Choosing from crystals that contain tantalum by maximum zone-centre phonon frequency without LO shift

Among 10 crystals that contain tantalum, the aim is one with a maximum zone-centre phonon frequency without LO shift of 380.52 cm⁻¹, within 20.00 cm⁻¹. Candidates are calculated one after another with PBEsol in the unnamed code.

For each candidate, the volume per atom is known from previous calculations:

| candidate | structure | volume per atom (Å³) |
|---|---|---|
| ZrTaVN3 | P-6 | 10.8 |
| TaW2N3 | R32 | 10.2 |
| Ta3MoN4 | P-6m2 | 10.4 |
| TaNb | P4/nmm | 17.6 |
| Hf3TaC4 | Pm-3m | 11.8 |
| TaVAl6 | P4/mmm | 15.0 |
| Ta2MnCrW2 | C2/m | 15.1 |
| TaW6 | Fmmm | 15.9 |
| TaCrN2 | I4mm | 10.9 |
| Ta6CN2 | P-31m | 13.3 |

For crystals that contain tantalum, earlier results show a lower maximum zone-centre phonon frequency without LO shift mostly in those with a larger volume per atom. The search follows this.

TaNb comes first. The calculation gives 217.85 cm⁻¹. The value is too low, so a smaller volume per atom is needed. Ta2MnCrW2, at 15.1 Å³, gives 362.23 cm⁻¹. This is the crystal I was looking for, so the search ends here.